Our goal: tune the biaxial strain in the (0001) plane until the in-plane stress of B2PN (R3m) comes to 4.2 GPa, to within 1.0 GPa. Each run is a GFN1-xTB calculation done in tblite. The settings we can run are -2, -1, +1 and +2 %, and those are the only ones available to us.

The first run is at -1 %, and it gives -4.9 GPa. Here the physics tells us where to go: more stretching needs more tensile stress. Our value is too low, so we step to +1 % and get 4.5 GPa. Close enough, so no further runs are needed.